### How to pick, from films with (010) faces, a crystal with a given electron affinity

The task is to pick out, from 12 films with (010) faces, one that has an electron affinity of 3.619 eV within 0.050 eV. We calculate the electron affinity for a single candidate at a time with LDA, run in GPAW. For each candidate we also know the band gap from previous calculations. These values are collected in the following table.

| candidate | crystal structure | film | band gap (eV) |
|---|---|---|---|
| Sc2GeTe3Se(010) | Imm2 | 5.7 Å | 0.34 |
| ZnHg2Te2Se(010) | – | 13 Å, Se at the surface | 0.41 |
| ZnCdSb3I(010) | Cc | 5.0 Å | 0.82 |
| ZnHg2Te2S(010) | – | 13 Å, S at the surface | 0.24 |
| Al2In2As3P(010) | Cm | 6.1 Å | 0.38 |
| BiSeI(010) | Pnma | 4.2 Å | 1.74 |
| MgZn2S3(010) | Cc | 11.5 Å | 2.58 |
| GeSe2(010) | Fdd2 | 21.3 Å | 1.36 |
| Sc2AlIn3N6(010) | C2/m | 14.3 Å | 0.60 |
| ScInCu2O4(010) | C2/m | 8.1 Å | 0.84 |
| GaAlAs2(010) | Cm | 17.9 Å | 1.16 |
| AlGa2In2As5(010) | Cm | 6.1 Å | 0.21 |

Earlier results for films with (010) faces show that those with a larger band gap mostly have a smaller electron affinity, and we can use this to guide our choice.

To get started, we calculate Al2In2As3P(010) and obtain 5.040 eV. Since the result is too high, the next candidate should have a larger band gap. MgZn2S3(010), at 2.58 eV, gives 3.639 eV. Since this result falls within the tolerance, we have found the crystal that matches 3.619 eV, after two runs.